The question: which of 14 films with (110) faces that contain chlorine has an ionisation energy of 6.142 eV, within 0.090 eV? We calculate the ionisation energy with PBEsol in VASP, one candidate at a time. From earlier calculations we already know the band gap of each candidate:

| candidate | crystal structure | film | band gap (eV) |
|---|---|---|---|
| RbCl(110) | CsCl type | 13.7 Å | 4.336 |
| CsKCl2(110) | – | 9 Å, Cs at the surface | 3.987 |
| Cs2HfCl6(110) | Fm-3m | 10.9 Å | 4.039 |
| Na2BrCl(110) | P4/mmm | 14.4 Å | 4.563 |
| Na3BrCl2(110) | I4/mmm | 5.7 Å | 4.787 |
| KNaCl2(110) | – | 9 Å, Na at the surface | 4.127 |
| LiCuCl2(110) | – | 7 Å, Cu at the surface | 1.470 |
| NaAgCl2(110) | P4/mmm | 11.0 Å | 1.364 |
| Cs2TiBr2Cl4(110) | Imm2 | 12.0 Å | 1.776 |
| Li3ICl2(110) | I4/mmm | 11.0 Å | 4.787 |
| ZnCl2(110) | I-42d | 5.8 Å | 4.306 |
| Rb4HCl3(110) | P4/mmm | 12.9 Å | 3.002 |
| NaLiCl2(110) | P4/mmm | 8.1 Å | 5.315 |
| RbK2Cl3(110) | I4/mmm | 12.7 Å | 4.907 |

The choice is guided by earlier results for films with (110) faces that contain chlorine, in which those with a larger band gap mostly have a higher ionisation energy.

The first candidate is LiCuCl2(110), and its ionisation energy comes out as 5.446 eV. That is too low, so next we take a crystal with a larger band gap: Cs2TiBr2Cl4(110), whose band gap is 1.776 eV. It gives 6.147 eV. Close enough to 6.142 eV. This crystal is the one we were after.